### Candidates from films that contain arsenic with a required electron affinity

We look for a crystal among 8 films that contain arsenic whose electron affinity is 3.65 eV, to within 0.02 eV. Each candidate is calculated in turn with HSE06, using the unnamed code. These calculations start from structures that had previously been relaxed with PBE.

Earlier calculations provide the band gap for every candidate, as summarised below.

\begin{tabular}{lrrr}
\hline
candidate & crystal structure & film & band gap (eV) \\
\hline
In4CdAs4S(11-20) & R3m & 6.5 Å & 1.24 \\
In2AsP(11-20) & R3m & 6.4 Å & 1.15 \\
Al6As5P(10-10) & P31m & 12.0 Å & 2.27 \\
GaIn4As5(010) & Imm2 & 10.8 Å & 1.18 \\
In4SbAs3(11-20) & P3m1 & 11.1 Å & 1.10 \\
Al2Ga3AsP4(11-20) & R3m & 7.9 Å & 1.96 \\
Ga5As4P(11-20) & R3m & 8.1 Å & 1.74 \\
Al3GaInAs5(11-20) & R3m & 4.1 Å & 2.47 \\
\hline
\end{tabular}

The choice of candidates is guided by earlier results for films that contain arsenic, in which a larger band gap mostly came with a smaller electron affinity. We start with Ga5As4P(11-20), which gives 3.72 eV. To bring the value down, we go to a larger band gap. The candidate Al2Ga3AsP4(11-20), at 1.96 eV, gives 3.96 eV. This does not follow the rule of thumb: Al2Ga3AsP4(11-20) takes the result away from the target. Other factors besides the band gap play a part, and the search goes on. Since the value is too high, the next candidate is Al3GaInAs5(11-20), with a larger band gap of 2.47 eV. Its result is 3.42 eV. Following a straight line through the last two results, the target should lie near a band gap of 2.25 eV. The closest remaining candidate, Al6As5P(10-10) at 2.27 eV, gives 3.66 eV. It matches the target of 3.65 eV within the tolerance, and the search stops after four runs.